Adjusting biaxial strain in the (001) plane to reach a target volume per atom in W3MoS8 (Imm2)

This search finds the biaxial strain in the (001) plane that brings the volume per atom of W3MoS8 (Imm2) to 17.85 Å³, with a tolerance of 0.05 Å³. All runs were done with PBE+D3(BJ) in VASP 6.6.1. Keep in mind that the calculations are available at -1.6, -0.8, 0, +0.8 and +1.6 % and at no other settings.

A first calculation at −1.6 % returns 16.90 Å³. The current value is too low, and stretching a crystal usually gives it more volume. This points to −0.8 % as the next setting. The run gives 17.14 Å³. A straight line through the last two runs reaches the target at about +1.57 %. The nearest available setting is +1.6 %, which gives 17.87 Å³. This is acceptably close to the target of 17.85 Å³, so the search is complete.